The aim is to find the biaxial strain in the (010) plane at which the band gap of Sn2SeS (Pmn2_1) reaches 0.401 eV, to within 0.050 eV. This is determined from calculations with rev-vdW-DF2 in VASP. The settings open to calculation are limited to -3, -1.5, 0, +1.5 and +3 %.

The initial calculation, at +3 %, returns 0.919 eV.

With the first result too high at an end of the range, only one side of the settings was left to try. Setting 0 % came next and yielded 0.598 eV.

A linear estimate from the last two runs puts the target at roughly -1.8 %. The closest setting available is -1.5 %, and it gives 0.374 eV.

That is close enough to the target of 0.401 eV, and the search stops after three runs.